A target defect formation energy among indium vacancies

Among 14 indium vacancies, the aim is to find one with a defect formation energy of 2.84 eV, within 0.20 eV, by calculating the defect formation energy with SevenNet-l3i5+D3(BJ) in SevenNet 0.13.0 for one candidate after another. Earlier calculations provide the outward shift of the neighbours for every candidate, as collected in the following table.

| candidate | crystal structure | defect | mean outward shift of neighbours (Å) |
|---|---|---|---|
| GaInSbAs | R3m | In vacancy, cell of 27 atoms | -0.4 |
| GaIn3Te2Se2 | P3m1 | In vacancy (site 1 of 3), cell of 31 atoms | -0.8 |
| GaInSe2 | P-6m2 | In vacancy, cell of 31 atoms | -0.8 |
| GaIn5Sb2P4 | C222 | In vacancy (site 3 of 3), cell of 23 atoms | -0.2 |
| InP | zinc blende | In vacancy, cell of 31 atoms | -0.2 |
| GaInCu2O4 | Pmma | In vacancy, cell of 31 atoms | 0.0 |
| AlIn2N3 | P3m1 | In vacancy (site 2 of 4), cell of 35 atoms | 0.0 |
| YScInN3 | Pmmm | In vacancy (site 2 of 2), cell of 23 atoms | 0.1 |
| AlInCu2O4 | P-3m1 | In vacancy, cell of 31 atoms | 0.0 |
| Sc2Al2InN5 | R3m | In vacancy, cell of 39 atoms | 0.1 |
| In6Se5S | Cm | In vacancy (site 2 of 6), cell of 35 atoms | -0.8 |
| AlGaIn3N5 | R3m | In vacancy (site 2 of 3), cell of 29 atoms | 0.0 |
| InHO2 | Pmn2_1 | In vacancy, cell of 31 atoms | 0.2 |
| InAs | zinc blende | In vacancy, cell of 31 atoms | -0.4 |

Earlier results for indium vacancies show that those with a larger outward shift of the neighbours mostly have a higher defect formation energy, which guides the choice among these candidates. For the In vacancy in AlGaIn3N5, the first candidate, the result is 6.33 eV. Next, because the value is too high, comes the In vacancy in InAs, whose outward shift of the neighbours of -0.4 Å is smaller. Its result is 1.18 eV. Too low a result calls for a larger outward shift of the neighbours, and the In vacancy in GaIn5Sb2P4, with -0.2 Å, gives 2.91 eV. Since this is within the tolerance of the target value, this crystal is the one that was looked for, found after three runs.